Finding the share of Mo replaced by Nb that gives MoN (NiAs type) a chosen density of states near the Fermi level

The aim here is to find the share of Mo replaced by Nb that gives MoN (NiAs type) a density of states near the Fermi level of 0.45 states/eV per atom, within 0.01 states/eV per atom. All runs use r2SCAN, in the unnamed code. The available runs are limited to 0, 33.3, 50, 83.3 and 100 %.

The first run, at 50 %, gives 0.42 states/eV per atom.

This is below the target. A second run, at 100 %, is needed to find the direction. It gives 0.31 states/eV per atom.

A straight line through the last two points crosses the target at about 36 %. The run at 33.3 %, the nearest setting, gives 0.44 states/eV per atom.

This lies close enough to the target of 0.45 states/eV per atom. The search stops after three runs.